The task is to pick, from 14 crystals that contain silicon, one with a minimum direct gap of 5.285 eV, allowing 0.200 eV either way. The minimum direct gap of each candidate is calculated with r2SCAN in the unnamed plane-wave code, one at a time. We do not need to calculate the mean atomic mass, because it is already known for all candidates, and the table lists it.

```
candidate,structure,mean atomic mass (u)
SiGe8Sn,Cm,72.8
SiC2N4,Pn-3m,15.4
YNbSiGeSe8,I-4m2,76.2
Si3GeSn,R3m,55.1
Lu2Si3N4O3,P-42_1m,44.9
Mg3Si2GeP6,C2,32.3
Si2GeN4,P1,26.4
SrSiO3,cubic perovskite,32.7
HfSi5N8,R-3m,30.8
Al2SiGeO7,Cm,24.2
Sr3Si2Sb4,C2/c,89.6
HfSi2Ge3N8,Pm,40.3
Mg4TiSiO8,F-43m,21.5
SiGe7,P3m1,67.1
```

A useful guide here comes from earlier results for crystals that contain silicon. In these, a higher mean atomic mass is mostly found together with a smaller minimum direct gap, and we chose candidates accordingly.

1. We start with HfSi2Ge3N8. Its minimum direct gap is 2.964 eV.
2. This is too low, so we next take a crystal with a lower mean atomic mass: Mg4TiSiO8, whose mean atomic mass is 21.5 u. It gives 5.159 eV.

This crystal fulfils the target of 5.285 eV. It is the one we were looking for, found after two runs.